## The biaxial strain in the (0001) plane at which GaS (R-3m) attains a prescribed minimum direct gap

For GaS (R-3m), the biaxial strain in the (0001) plane is sought at which the minimum direct gap equals 2.03 eV within a tolerance of 0.06 eV. The calculations use LDA in CP2K. At settings other than -2.4, -1.2, 0, +1.2 and +2.4 %, no runs could be done.

At +1.2 %, the first calculation yields 1.09 eV. As the value is too low and its dependence on the setting is not yet known, a second calculation is performed at +2.4 %. It yields 0.80 eV. Drawing a straight line through the two most recent results gives an estimate of about -2.7 %. At the nearest available setting, -2.4 %, the value is 2.04 eV. The deviation from the target is now within the tolerance, and the search is concluded.